Searching films that contain tin for a target ionisation energy

This search targets an ionisation energy of 6.56 eV (within 0.10 eV) among 15 films that contain tin. I calculate candidates one by one with HSE06@PBE in GPAW. The structures used here had been relaxed beforehand with r2SCAN, a different method. For each candidate, earlier calculations provide the band gap, which I list below.

```
candidate          crystal structure              film  band gap (eV)
SiSn(0001)                     P-6m2  20.9 Å, H-capped           0.74
MgSnAs2(110)                   I-42d             8.6 Å           1.49
Zn2SnO4(010)                    Pbam            14.6 Å           3.13
SnSiO4(010)                     Cmmm            16.1 Å           3.40
SnO2(001)                       Pbcn             5.3 Å           2.39
GeSnTe2(010)                      Cm             6.4 Å           0.88
Cs2SnCl6(111)                  Fm-3m            11.9 Å           4.20
Rb2SnBr6(111)                  Fm-3m            18.4 Å           2.47
GeSnTeSe(11-20)                  R3m            10.5 Å           0.86
SnS2(001)                      Fd-3m            10.4 Å           1.82
Ge2SnN4(010)                  P2_1/m             8.0 Å           1.26
GeSn2Te2Se(11-20)               P3m1             4.3 Å           1.36
PtSnSe(001)                    P2_13             6.4 Å           1.07
Si3Sn(010)                      Fmm2   4.8 Å, H-capped           1.66
ZnSn2O3(100)                    C2/m             8.9 Å           2.74
```

In earlier results for films that contain tin, candidates with a larger band gap mostly showed a higher ionisation energy. I choose the next candidate accordingly.

I start with GeSnTeSe(11-20), whose ionisation energy comes out as 4.87 eV. Too low. A crystal with a larger band gap comes next, namely SnO2(001) at 2.39 eV, which gives 8.64 eV. A linear estimate from the last two points gives a band gap of about 1.55 eV. I therefore calculate MgSnAs2(110), with 1.49 eV the closest remaining, and get 5.54 eV. A straight line through the last two results puts the target at a band gap of about 1.79 eV. Of the remaining candidates, SnS2(001) (1.82 eV) comes closest and gives 6.61 eV. This crystal is the one sought, as its value is close enough to 6.56 eV to meet the tolerance.